## Finding the strain along [100] under uniaxial stress that gives HgBr (I4/mmm) a chosen volume per atom

Calculations with rev-vdW-DF2 in VASP seek the strain along [100] under uniaxial stress at which the volume per atom of HgBr (I4/mmm) equals 30.523 Å³, within 0.004 Å³. Calculations are available only at -1.6, -0.8, 0, +0.8 and +1.6 %.

A first calculation at +1.6 % yields 30.610 Å³. The result so far was too high. Since stretching a crystal usually gives it more volume, the next run used +0.8 %. It gave 30.595 Å³. The last step went the right way but not far enough. The next run is at -0.8 %, further on. It gives 30.550 Å³. By a linear estimate, the target lies at about -1.76 %. The run is made at -1.6 %, the nearest possible setting. It yields 30.521 Å³. This is close enough to the target. The search took four runs in all.

The table below lists all runs described above, in the order in which they were made.

```
strain (%)  volume per atom (Å³)
1.6                       30.610
0.8                       30.595
-0.8                      30.550
-1.6                      30.521
```